The task is to find the pressure at which the volume per atom of NiPt (P4/mmm) reaches 12.773 Å³, within 0.040 Å³. This is determined by calculations with MEAM in LAMMPS. Only the settings 0, 4, 8 and 16 GPa can be run.

The search starts at 0 GPa, with a result of 12.994 Å³.

The current result is too high. Since pressure lowers the volume per atom, the next run uses 8 GPa, on the side this indicates. It gives 12.583 Å³.

The linear estimate is 4.3 GPa. The next run is therefore at 4 GPa, and it gives 12.778 Å³.

This is within the tolerance, and the search ends.